# Biaxial strain in the (001) plane required for a target volume per atom in Zr3Ti3In2C2 (P-4m2)

The target is a volume per atom of 17.393 Å³ for Zr3Ti3In2C2 (P-4m2), within 0.020 Å³, and the setting to be found is the biaxial strain in the (001) plane. All runs use MACE-MPA-0 in MACE. Only the settings 0, +0.75, +1.5 and +2.25 % can be used for the calculations.

We start at 0 %, which gives 17.234 Å³. So far the result is too low. It is known that stretching a crystal usually gives it more volume, and this points to +1.5 % as the next setting. That run gives 17.558 Å³. A straight line through the last two runs reaches the target at about +0.74 %. The nearest available setting is +0.75 %, which gives 17.394 Å³. That is within the accepted range of the target, so the search finishes here.